Picking out one of the crystals of two elements by its transverse speed of sound

The question is which of 12 crystals of two elements reaches a transverse speed of sound of 2.670 km/s, give or take 0.100 km/s. Each candidate gets its own PBEsol calculation in the unnamed plane-wave code. From earlier calculations we already know the mean nearest-neighbour distance for every candidate. The table lists them.

| candidate | structure | mean nearest-neighbour distance (Å) |
|---|---|---|
| MnFe | CsCl type | 2.40 |
| TaW3 | Cmmm | 2.73 |
| Sc6O | P-31m | 2.22 |
| Ni7Au | Fm-3m | 2.52 |
| NiPd3 | Cu3Au type | 2.68 |
| ZrSe | NiAs type | 2.72 |
| Hf5Se4 | I4/m | 2.73 |
| NaSb | P2_1/c | 3.03 |
| FeP2 | Pnnm | 2.21 |
| MoN | P6_3/mmc | 2.15 |
| IrP3 | Im-3 | 2.27 |
| CrN | rock salt | 2.02 |

For crystals of two elements, a larger mean nearest-neighbour distance has mostly gone with a lower transverse speed of sound in earlier results, so that's a useful guide here. The first candidate is ZrSe, which gives 3.296 km/s. Too high. Next is NaSb, whose mean nearest-neighbour distance is larger at 3.03 Å, and it gives 1.423 km/s. This is too low. A crystal with a smaller mean nearest-neighbour distance is next. This is TaW3, with a mean nearest-neighbour distance of 2.73 Å. It gives 2.637 km/s. This one meets the target of 2.670 km/s within the tolerance, which makes it the crystal we were after.